Among 11 crystals that contain aluminium, we look for one with an effective electron mass of 0.308 mₑ, within 0.010 mₑ. Each candidate is calculated in turn, using SCAN in VASP. Structural relaxation was carried out earlier with PBEsol and not repeated for these calculations. We already have the minimum direct gap for each candidate from previous calculations:

```
candidate    structure  minimum direct gap (eV)
Al2Ga5As6P         R3m                    1.092
AlInAs2         Pmn2_1                    1.000
ScAlGa2N4        P-42m                    3.322
AlInCdO4           R3m                    1.532
AlBAsN             R3m                    1.014
CaAlPbBiO6       F-43m                    0.782
AlFe2BiO6           R3                    1.383
Al2GaIn2Sb5         Cm                    0.503
LuAlGa2O6           Cm                    3.770
AlGa5As6          P31m                    0.861
YAlN2             R-3m                    2.554
```

We choose with a rule drawn from earlier results for crystals that contain aluminium: a larger minimum direct gap mostly means a larger effective electron mass.

1. We start with Al2GaIn2Sb5, whose effective electron mass comes out as 0.035 mₑ.
2. Too low. The next candidate, Al2Ga5As6P, has a larger minimum direct gap (1.092 eV) and gives 0.067 mₑ.
3. That is too low, so next we take a crystal with a larger minimum direct gap: AlInCdO4, whose minimum direct gap is 1.532 eV. It gives 0.255 mₑ.
4. To bring the value up, we pick YAlN2, whose minimum direct gap of 2.554 eV is larger. This yields 0.333 mₑ.

The search ends without a match. On the results so far and the rule guiding the search, the crystal sought should have a minimum direct gap between 1.532 eV and 2.554 eV, yet none of the untried candidates falls in that range. The closest result was that of YAlN2, at 0.333 mₑ.